This section describes a search: at which share of Si replaced by Sn does the lattice parameter c of Si (R-3) come to 6.401 Å, within 0.050 Å? The calculations were done with PBEsol, using VASP. We can run the calculation at 0, 25, 50, 75 and 100 %, and at no other setting.

Our starting point is 25 %, which gives 5.982 Å. The result lies below the target, but a single run says nothing about the direction. A second run at 50 % gives 6.141 Å. From the last two runs, a linear estimate gives about 91 %. At 100 %, the nearest available setting, the result is 6.572 Å. Following a straight line through the last two runs leads to roughly 80 %. The closest available setting, 75 %, yields 6.376 Å. That is within tolerance: 75 % gives 6.376 Å, against a target of 6.401 Å.